We require a crystal, from 14 crystals of three elements, whose effective electron mass is 0.20 mₑ (tolerance 0.02 mₑ). Each candidate is calculated in turn with CP2K 2026.2 at the LDA level.

Earlier calculations give the following values of band gap for the candidates.

```
candidate	band gap (eV)
Si5GeN8 (I-4)	3.747
Ca3SO6 (P2_1/m)	3.518
ZnPbSe2 (P3m1)	0.302
Cd6Te5Se (Cm)	0.481
KYTe2 (R-3m)	0.991
InBN2 (Amm2)	0.652
Al2Cd2Se5 (P-3m1)	0.296
Zn5TeSe4 (I-4m2)	0.984
Mg5ZnSe6 (R3)	2.114
Zn7SeS6 (Imm2)	1.755
Cd5HgTe6 (Cm)	0.417
ScInO3 (P6_3/mmc)	2.409
AlIn3P4 (Amm2)	1.012
Si7SnC8 (Pm)	1.655
```

In crystals of three elements, earlier calculations show the effective electron mass tending to be larger when the band gap is larger. Candidates are chosen with this in mind.

We began with Si5GeN8, which gives 0.61 mₑ.

Being too high, this points towards a smaller band gap. The candidate AlIn3P4, with a band gap of 1.012 eV, gives 0.09 mₑ.

From the last two results, a linear estimate puts the target at a band gap of roughly 1.591 eV. Among those left, Si7SnC8 is nearest with 1.655 eV. It yielded 0.35 mₑ.

Search closed after three runs. On the results to date and the rule used to guide the search, the required crystal should have a band gap between 1.012 eV and 1.655 eV. None of the candidates not yet tried falls within that range. The nearest result was that of AlIn3P4, at 0.09 mₑ.